### Selecting from crystals that contain niobium by density of states near the Fermi level

Calculations with PBEsol in GPAW, one candidate at a time, are to find which of 9 crystals that contain niobium has a density of states near the Fermi level of 1.283 states/eV per atom within 0.020 states/eV per atom. The volume per atom of each candidate, known from earlier calculations, is listed below.

<table>
<tr><th>candidate</th><th>structure</th><th>volume per atom (Å³)</th></tr>
<tr><td>Ta2Nb</td><td>CdI2 type</td><td>18.16</td></tr>
<tr><td>Ti2NbVSi4</td><td>Pmmm</td><td>14.21</td></tr>
<tr><td>HfTi2NbSi4</td><td>Pmmm</td><td>15.26</td></tr>
<tr><td>NbCoCuAg</td><td>Pmmm</td><td>13.86</td></tr>
<tr><td>NbAlSe2O2</td><td>Cmmm</td><td>15.25</td></tr>
<tr><td>NbAu</td><td>P4/nmm</td><td>17.40</td></tr>
<tr><td>TaNb2WC4</td><td>Pmm2</td><td>11.03</td></tr>
<tr><td>HfNb2CN2</td><td>P-3m1</td><td>10.99</td></tr>
<tr><td>Sr2TiNbO6</td><td>P4/mmm</td><td>12.42</td></tr>
</table>

In crystals that contain niobium, as earlier results show, the density of states near the Fermi level mostly rises with the volume per atom, being higher where the volume per atom is larger, and the choice follows this.

The calculation for HfNb2CN2, taken first, yields 0.361 states/eV per atom. The result is too low, which points to a larger volume per atom. The next candidate is therefore Ta2Nb, with a volume per atom of 18.16 Å³, and it gives 1.296 states/eV per atom. The crystal sought is thus found, its value meeting the target of 1.283 states/eV per atom within the tolerance.